For ScInN2 (R-3m), I want the biaxial strain in the (10-10) plane that puts the strain normal to the plane at -1.1 %, within 0.1 %. The runs use MACE-MPA-0 in MACE. Runs were possible only at -2, -1, +1 and +2 %, so the answer is limited to these settings.

I start at +1 %, which gives -0.6 %.
So far the result is too high, and a crystal that is stretched in a plane usually gets thinner across it. I therefore tried +2 % next and got -1.1 %.
This result is within the tolerance, which ends the search after two runs.